The search looks among 10 single layers for one with an effective hole mass of 1.13 mₑ, to within 0.04 mₑ. Candidates are calculated one after the other with PBEsol in Quantum ESPRESSO.

Earlier calculations provide the band gap for all candidates, shown in the table.

| candidate | band gap (eV) |
|---|---|
| PdSeO3 | 1.2 |
| Sn4SeS7 | 1.3 |
| Ge4TeSeS2 | 0.9 |
| BiSBr | 1.6 |
| GaBCO | 1.3 |
| MgH2O2 | 3.3 |
| Ge4SeS7 | 0.4 |
| HgSbSeS2 | 1.0 |
| PbI2 | 2.5 |
| Sn4TeSeS2 | 0.8 |

In earlier results for single layers, band gap and effective hole mass have mostly risen together, a larger band gap going with a larger effective hole mass. This helps decide which candidate to try. Starting with Ge4TeSeS2, the effective hole mass comes out at 0.18 mₑ. That is too low, so a crystal with a larger band gap comes next: PbI2, whose band gap is 2.5 eV. It gives 1.11 mₑ. This crystal is the one that was looked for, so the search ends after two runs.